Using r2SCAN in the unnamed plane-wave code, we look for the pressure that brings the minimum direct gap of GeSnF4 (P2_1) to 4.39 eV, within 0.01 eV. The starting point is a set of structures relaxed with rVV10, a different method from the one behind these results. We're limited here, because the only settings available for a run are 0, 1, 2 and 3 GPa.

We start at 0 GPa, which gives 4.56 eV. The first run lay at the limit of the available settings, and its value is too high. Of the settings left, 2 GPa is taken next. The result is 4.39 eV. So we have hit the target of 4.39 eV within the tolerance, and it took two runs in total.